Target: a formation energy of -3.1914 eV/atom, within 0.1000 eV/atom, among 15 crystals of space group Cmmm. Each candidate is calculated in turn with r2SCAN in VASP 6.6.1. The mean nearest-neighbour distance of each candidate is known from earlier calculations:

| candidate | mean nearest-neighbour distance (Å) |
|---|---|
| Rb2Pt3Se2S2 | 2.6895 |
| TiNbGe2 | 2.6126 |
| Zr2TiPb3O9 | 2.1174 |
| Zr3HfC4 | 2.3399 |
| SnPb7Se4S4 | 3.0015 |
| La3TiBi2O9 | 2.1564 |
| CsInI4 | 3.0514 |
| CoNi4PdSi12 | 2.3255 |
| AgBi3 | 3.3118 |
| LaNbO4 | 2.0508 |
| BiVO4 | 1.9444 |
| Ba3Ti2PbO9 | 2.1549 |
| NaLiTa2O6 | 2.0690 |
| MoSiGe | 2.6190 |
| NiIr2RuSi8 | 2.3828 |

In crystals of space group Cmmm, earlier results link a larger mean nearest-neighbour distance mostly to a higher formation energy. This trend guides which candidate comes next.

We start with Zr3HfC4, which gives -1.0968 eV/atom. To lower the result, LaNbO4 is chosen for its smaller mean nearest-neighbour distance of 2.0508 Å. It gives -3.2033 eV/atom. The result is within tolerance, and the search ends with this crystal after two runs.